Searching crystals of space group P4/mmm for a target shear modulus

Which of 13 crystals of space group P4/mmm has a shear modulus of 78.28 GPa, within 4.00 GPa? We calculate the shear modulus one candidate at a time with PBEsol in SIESTA.

Known values of the volume per atom, taken from earlier calculations, are given for all candidates in the table.

<table>
<tr><th>candidate</th><th>volume per atom (Å³)</th></tr>
<tr><td>ZrTiN2</td><td>10.774</td></tr>
<tr><td>InCuSn2</td><td>22.253</td></tr>
<tr><td>CaSnSe2</td><td>26.346</td></tr>
<tr><td>InCuTe2</td><td>24.944</td></tr>
<tr><td>SnPbSO2</td><td>17.331</td></tr>
<tr><td>SiGePb6O2</td><td>24.471</td></tr>
<tr><td>TiTaRu2</td><td>14.871</td></tr>
<tr><td>Cs3RbIBrCl2</td><td>44.770</td></tr>
<tr><td>Zn2SeS</td><td>17.308</td></tr>
<tr><td>CaLiMg2</td><td>25.197</td></tr>
<tr><td>YInN2</td><td>13.698</td></tr>
<tr><td>Na2LiTlTe3</td><td>32.946</td></tr>
<tr><td>BaNa4S2Cl2</td><td>29.514</td></tr>
</table>

Guiding the search is a trend seen earlier in crystals of space group P4/mmm, whose members with a larger volume per atom mostly show a lower shear modulus. For Cs3RbIBrCl2, the first candidate, the result is 6.91 GPa. Since the result falls short, the next pick has a smaller volume per atom: Na2LiTlTe3 at 32.946 Å³, yielding 7.00 GPa. Below target, so we choose a smaller volume per atom. SnPbSO2 (17.331 Å³) gives 57.26 GPa. A linear estimate based on the last two results gives a volume per atom of about 10.800 Å³. Of the remaining crystals, ZrTiN2 is closest at 10.774 Å³, and its result is 173.50 GPa. The linear estimate from the last two results is a volume per atom of about 16.145 Å³. Zn2SeS, with 17.308 Å³, is nearest among those left and gives 52.98 GPa. A straight line through the last two results puts the target at a volume per atom of about 15.936 Å³. Of the candidates left, TiTaRu2 comes nearest with 14.871 Å³, and it gives 80.57 GPa. This crystal is the one sought, so the search ends after six runs.